The question here is which of 10 crystals that contain aluminium reaches a formation energy of −0.5004 eV/atom, give or take 0.0100 eV/atom. We calculated the formation energy one candidate at a time, using PBEsol in GPAW. For each candidate, the mean nearest-neighbour distance is known from previous calculations:

```
candidate      structure  mean nearest-neighbour distance (Å)
AlFe2Ir           P4/mmm                                 2.56
Al3InPd2            Fmm2                                 2.63
TiAlCo8W2           P3m1                                 2.41
Al2GaInSb4          Pmm2                                 2.67
Al8CoCu2Ru        I4/mmm                                 2.47
Al2AsP                Cm                                 2.39
Lu2ScAlO6             R3                                 2.01
LiAlGe      half-Heusler                                 2.59
AlGa6SbAs6            Cm                                 2.47
Al3InP4            P-43m                                 2.40
```

Our choice was guided by earlier results for crystals that contain aluminium, where those with a larger mean nearest-neighbour distance mostly also have a higher formation energy. First we calculated TiAlCo8W2: −0.1446 eV/atom. This is too high, so next we tried a crystal with a smaller mean nearest-neighbour distance: Al2AsP, whose mean nearest-neighbour distance is 2.39 Å. It gives −0.5001 eV/atom. That is close enough, so this is the one.